# Locating a chosen band gap within films that contain aluminium

I looked for a crystal among 13 films that contain aluminium with a band gap of 0.50 eV, within 0.08 eV, calculating the band gap for one candidate at a time with PBEsol in VASP. From earlier calculations, I have the following values of mean nearest-neighbour distance for the candidates.

| candidate | crystal structure | film | mean nearest-neighbour distance (Å) |
|---|---|---|---|
| TiAl2(001) | I4_1/amd | 6.0 Å | 2.72 |
| TiAl2Ru2(001) | – | 14 Å, Ti at the surface | 2.54 |
| Al5As2P3(11-20) | R3m | 3.9 Å | 2.33 |
| AlRu(110) | CsCl type | 8.4 Å | 2.56 |
| Sc4AlN5(010) | Immm | 6.7 Å | 2.15 |
| Al2GaInP4(11-20) | P3m1 | 9.8 Å | 2.36 |
| AlIn2AsP2(010) | Cm | 6.2 Å | 2.43 |
| Al2S3(0001) | R-3c | 8.2 Å | 2.36 |
| Al2GaP2N(100) | Imm2 | 7.2 Å | 2.11 |
| Al5AsP2N2(11-20) | R3m | 5.4 Å | 2.10 |
| Al6CoCu2Ag(11-20) | P3m1 | 4.1 Å | 2.44 |
| AlAs(11-20) | wurtzite | 8.0 Å | 2.43 |
| AlNiCu2(11-20) | R-3m | 5.2 Å | 2.41 |

Among films that contain aluminium, a larger mean nearest-neighbour distance has mostly gone with a smaller band gap in earlier results, and I chose candidates accordingly. The band gap of Al2GaInP4(11-20), the first candidate, is 1.50 eV. Since the result exceeds the target, the next candidate has a larger mean nearest-neighbour distance. I took AlRu(110) (2.56 Å) and obtained 0.00 eV. A straight line through the last two results puts the target at a mean nearest-neighbour distance of about 2.49 Å. Of the remaining candidates, TiAl2Ru2(001) comes nearest (2.54 Å), and it gives 0.00 eV. Because this is too low, I picked AlIn2AsP2(010) next, with a smaller mean nearest-neighbour distance (2.43 Å). The calculation yields 0.48 eV. This crystal is therefore the one I was looking for.